# Finding the share of Si replaced by Ge that gives Mg2Si (antifluorite) a chosen Grüneisen parameter

The aim here is to find the share of Si replaced by Ge at which the Grüneisen parameter of Mg2Si (antifluorite) reaches 1.178, to within 0.020. This was done with calculations using PET-OMAD-S in UPET. The calculations were limited to the settings 0, 25, 50 and 75 %. Any answer therefore refers to one of these values rather than to a point in between.

A first run was made at 75 %, and the result is 1.509. The first run used the setting at one end of the available range, and the value it gave was too high. This meant that only the settings on one side of it were left to try, so the next run used 50 %, which gave 1.350. A straight line through the last two runs reaches the target at about 23 %. The nearest available setting is 25 %, which gives 1.235. The value moved towards the target without reaching it, so 0 % was tried next and gives 1.180. This is within the tolerance, so the search ended here.